The question here is at which thickness of a film with (111) faces the density of states near the Fermi level of TiPt3 (Cu3Au type) reaches 0.44 states/eV per atom, within 0.01 states/eV per atom. Calculations with PBEsol in Quantum ESPRESSO are used to answer it. Within this work, runs are possible at 6.8, 9, 11.3 and 13.5 Å and at no other settings.

At 6.8 Å, the first run yields 0.66 states/eV per atom. A value that is too high at an end of the range leaves just one direction to go. So the search moves to 11.3 Å. This run gives 0.44 states/eV per atom. With this value inside the tolerance, the search is complete after two runs.